**Finding the pressure at which Ni3PtSi3Ge (Pm) reaches a target volume per atom**

Question: at which pressure does the volume per atom of Ni3PtSi3Ge (Pm) reach 12.958 Å³, within 0.030 Å³? Calculations with PBEsol in VASP 6.6.1 answer it. Runs are possible only at 0, 2, 4 and 8 GPa.

We start at 2 GPa and get 12.813 Å³. Because pressure lowers the volume per atom, a value that is too low calls for a step toward 0 GPa. That run yields 12.955 Å³. That is within the tolerance. The search ends after two runs.